Finding the biaxial strain in the (111) plane at which SiC (zinc blende) reaches a target in-plane stress

Using the chgnet package with CHGNet 0.3.0, we search for the biaxial strain in the (111) plane that gives SiC (zinc blende) an in-plane stress of 6.4 GPa, accepting any result within 0.7 GPa of this value. Within the present set of calculations, the setting can take only the values -2, -1, +1 and +2 %, and values in between are not accessible.

At -2 %, the starting point of the search, the result is -7.8 GPa.

As the current result is too low and more stretching needs more tensile stress, the search continues on the side this indicates, with +1 %. That run gives 3.4 GPa.

From a straight line through the last two points, the target should lie at about +1.8 %. The closest setting that can be used is +2 %, which yields 6.5 GPa.

That is close enough to the target, so the search stops at this point, having taken three runs.